## Search for the biaxial strain in the (100) plane at which ZrHfCl8 (P-1) reaches a target minimum direct gap

For ZrHfCl8 (P-1), the biaxial strain in the (100) plane is varied until the minimum direct gap is 3.534 eV within 0.007 eV. All runs use PBE+D3(BJ) in VASP. The settings open to calculation are -3.6, -2.4, -1.2 and 0 %, and no others.

Starting at 0 % gives 3.627 eV.
The result of the first run, made at an end of the range, is too high. Only settings on one side are left, and −2.4 % comes next, giving 3.531 eV.
The result is within the tolerance, and the search stops.
Between the runs, 3.534 eV is reached at about −2.33 % by interpolation.